# Band gap of InBi3S6 (R3m) as a function of pressure

For InBi3S6 (R3m), the pressure that gives a band gap of 1.60 eV within 0.01 eV is determined with HSE06+D3, using VASP 6.6.1. Runs are restricted to 0, 0.5, 1 and 1.5 GPa.

The initial calculation is performed at 0.5 GPa and yields 1.51 eV. This is too low, and one run does not show which way to go, so a second run is made at 1.5 GPa. It gives 1.37 eV. A straight-line estimate through the last two points gives about −0.14 GPa. The nearest available setting is 0 GPa, and it yields 1.60 eV. This lies within the tolerance of the target, and the search is stopped here.

A complete list of the runs, in the order in which they were carried out, is given below.

| pressure (GPa) | band gap (eV) |
|---|---|
| 0.5 | 1.51 |
| 1.5 | 1.37 |
| 0 | 1.60 |